To find which of 11 crystals of three elements has a formation energy of -0.813 eV/atom within 0.070 eV/atom, calculations with PBEsol in VASP were carried out candidate by candidate.

The candidates are listed below together with their known mean atomic mass.

```
candidate             mean atomic mass (u)
Rb3Cr2Cl9 (P6_3/mmc)                    49
Sn2P2O7 (P2_1/c)                        37
Hf3TiS8 (I-42m)                         70
Zr2Ta5C7 (C2/m)                         84
Fe3NiC (Pm-3m)                          48
MgZnO2 (P-3m1)                          30
VCo4Si (Pmc2_1)                         52
TaFeO4 (P2_1/c)                         50
ScInSe3 (P6_3/mmc)                      79
CeAgSn (P6_3mc)                        122
ZrSi3O8 (P3)                            25
```

Earlier results for crystals of three elements show that those with a higher mean atomic mass mostly have a higher formation energy. This relation was used to guide the choice of candidates. The first candidate is Rb3Cr2Cl9, whose formation energy was calculated as -1.576 eV/atom. This result is too low, so a candidate with a higher mean atomic mass was taken next: ScInSe3, with a mean atomic mass of 79 u. It gave -0.940 eV/atom. Drawing a straight line through the last two results gives a mean atomic mass of about 85 u. Calculation of Zr2Ta5C7, the nearest remaining candidate at 84 u, yielded -0.771 eV/atom. With this, the sought crystal was found after three runs in total.